### Screening of films with (001) faces for a target ionisation energy

The task was to find which of 8 films with (001) faces has an ionisation energy of 4.52 eV, within 0.10 eV. The ionisation energy was calculated for one candidate at a time with SCAN in VASP. The structures were not relaxed in these runs. They had been relaxed earlier with PBEsol.

Values of band gap for all candidates, taken from previous calculations, were as follows.

\begin{tabular}{lrrr}
\hline
candidate & crystal structure & film & band gap (eV) \\
\hline
Cd2P3I(001) & C2/c & 7.4 Å & 0.339 \\
Zn2Te3O8(001) & C2/c & 5.8 Å & 3.680 \\
LaY2N3(001) & – & 15 Å, La at the surface & 0.527 \\
Al2O3(001) & C2/m & 10.9 Å & 3.416 \\
Na2SO4(001) & Fddd & 15.4 Å & 5.574 \\
YN(001) & – & 15 Å, Y at the surface & 0.520 \\
Ti3SeO5(001) & – & 14 Å, Se at the surface & 1.897 \\
PbSe(001) & rock salt & 18.3 Å & 0.944 \\
\hline
\end{tabular}

Previous results for films with (001) faces had shown that a larger band gap was mostly accompanied by a higher ionisation energy, and the next pick was based on this.

Al2O3(001) was calculated first. Its ionisation energy came out at 6.92 eV. With the result too high, the search moved to a smaller band gap: PbSe(001) (0.944 eV), which gave 4.56 eV. This crystal satisfied the criterion, and the search was closed.